Target lattice parameter a of Sr2CaWO6 (Fm-3m) and the corresponding pressure

For Sr2CaWO6 (Fm-3m), the pressure that brings the lattice parameter a to 8.0996 Å within 0.0070 Å was sought through calculations with PBEsol in VASP 6.6.1. Results can be obtained at 0, 2, 4, 6 and 8 GPa, and at no other settings.

The search was begun at 0 GPa, where 8.2481 Å was obtained.

Because pressure usually shortens the lattice parameters, a value that is too high indicates on which side the next setting should lie. Accordingly, 2 GPa was tried, with a result of 8.2069 Å.

A straight line through the last two runs reaches the target at about 7.2 GPa. The nearest available setting, 8 GPa, gave 8.0987 Å.

As this falls within the tolerance, no further settings were examined.